Among 14 crystals that contain gallium, one is to be found whose minimum direct gap equals 1.384 eV within a tolerance of 0.100 eV. The candidates are calculated one after another, with revPBE in GPAW 26.7.0. Prior to these calculations, each crystal structure was relaxed with PBEsol.

Values of mean atomic mass, already available for all candidates, are listed here.

| candidate | mean atomic mass (u) |
|---|---|
| YGa2InO6 (R32) | 43.92 |
| ScGaN2O8 (P-4) | 22.56 |
| AlGaS3 (C2/m) | 38.58 |
| Al3Ga2AsP4 (Cm) | 41.92 |
| Al5GaN6 (P31m) | 24.06 |
| Y6AlGaN8 (P3m1) | 46.39 |
| TaGaPb2N4 (P4mm) | 90.14 |
| AlGa2As3 (Imm2) | 65.20 |
| Ga2InP3 (Imm2) | 57.86 |
| AlGa6InN8 (Pm) | 42.01 |
| GaAlN2 (R3m) | 31.18 |
| Sr2TaGaN4 (P4mm) | 60.24 |
| MgScGa3CdO8 (R3m) | 37.06 |
| GaCuO2 (Pna2_1) | 41.32 |

The selection is guided by earlier results for crystals that contain gallium, in which a higher mean atomic mass mostly accompanies a smaller minimum direct gap.

For MgScGa3CdO8, taken first, the minimum direct gap comes out as 2.504 eV. This is too high, so a crystal with a higher mean atomic mass is taken next: Ga2InP3, whose mean atomic mass is 57.86 u. It gives 1.419 eV. Since the target of 1.384 eV is met within the tolerance, this crystal is taken as the answer.